## Crystals of four elements screened for volume per atom

Among 9 crystals of four elements, the target is a volume per atom of 17.56 Å³ to within 0.50 Å³. Calculations use MACE-MPA-0 in MACE 0.3.16 and treat one candidate at a time. Already available is the mean atomic mass of every candidate, as shown below.

```
candidate   structure  mean atomic mass (u)
CaSn2PbO6       I-42m                 58.07
Ta6AlSiC4       P-6m2                 99.07
Mg2HfSnO6          R3                 44.18
Y2GaSn2As        Amm2                 93.31
NiPtSiGe           Pm                 88.62
ZrHfGe2O6        Amm2                 51.10
Mn2AlGaSn2       P4mm                 74.00
Tl3AsSeS2          Cm                118.74
Zr2HfSiO8          Pm                 43.08
```

Earlier results show a trend for crystals of four elements. Those whose mean atomic mass is higher mostly have a larger volume per atom, and this guides the selection.

The first candidate is Tl3AsSeS2, with a volume per atom of 30.09 Å³. Above target, so the search moves to CaSn2PbO6, with a lower mean atomic mass (58.07 u), and obtains 13.45 Å³. A linear estimate from the last two results points to a mean atomic mass near 73.06 u. The closest remaining candidate is Mn2AlGaSn2, at 74.00 u, with 17.84 Å³. With this result the crystal in question is found, after three runs.